# Search among crystals of space group Cm for a target density

We have been working through 15 crystals of space group Cm to find one with a density of 4.869 g/cm³, within 0.200 g/cm³, by calculating the density of each candidate in turn with SevenNet-l3i5 in SevenNet. The mean atomic mass of every candidate is already known and is listed in the table below.

```
candidate     mean atomic mass (u)
HfTiNbVO8                    41.52
YScIn2N4                     52.44
Zn2TeS                       72.60
ScAlGa2In2N6                 43.76
Ca2MgCd2HgO6                 52.16
Al2GaInO6                    33.45
Ga2Pd3Sn2                    99.45
Al3Co2Ag2                    59.22
CoNiPt2                     126.95
TaNbAsP                      94.94
HfTi2NbO8                    41.26
Bi3Sb5                      154.47
Cu2GeSe3                     72.77
InPN2O                       37.96
ScIn3N4                      55.68
```

Since earlier work on crystals of space group Cm found that a higher mean atomic mass usually accompanies a higher density, the candidates were chosen with this in mind.

The first candidate was CoNiPt2, whose density came out as 15.697 g/cm³. This is too high, so we turned next to a crystal with a lower mean atomic mass, namely Al2GaInO6, whose mean atomic mass is 33.45 u. It gave 4.967 g/cm³. With this result the sought crystal had been found, and no further candidates were examined.